Calculations with HSE06@PBE in GPAW were run on 8 crystals that contain selenium, one at a time, to find one whose minimum direct gap reached 2.9 eV within 0.1 eV. Geometry: relaxed with PBEsol prior to the calculations recorded here.

Listed below is the mean atomic mass of each candidate, known in advance.

| candidate | structure | mean atomic mass (u) |
|---|---|---|
| Mg4Te3Se | P-4m2 | 69.87 |
| Li4PbSe2I2 | P4/mmm | 71.86 |
| MgZn7Se8 | Pm | 69.61 |
| MgZn2CdSe4 | P3m1 | 72.92 |
| Mg3HgSe2S2 | Cmm2 | 61.95 |
| KYHf2Se6 | Amm2 | 95.88 |
| Mg6Te2SeS3 | Pmm2 | 48.02 |
| Zn3CdSeS3 | R3m | 60.46 |

For crystals that contain selenium, earlier results showed mean atomic mass and minimum direct gap moving in opposite directions: where the mean atomic mass was higher, the minimum direct gap was mostly smaller. The candidates were chosen accordingly.

The search began with MgZn2CdSe4. Result: 2.0 eV. Below target, so the search went to Mg6Te2SeS3, whose mean atomic mass of 48.02 u is lower. Result: 2.9 eV. That matched the target of 2.9 eV within the tolerance, and the search among crystals stopped here.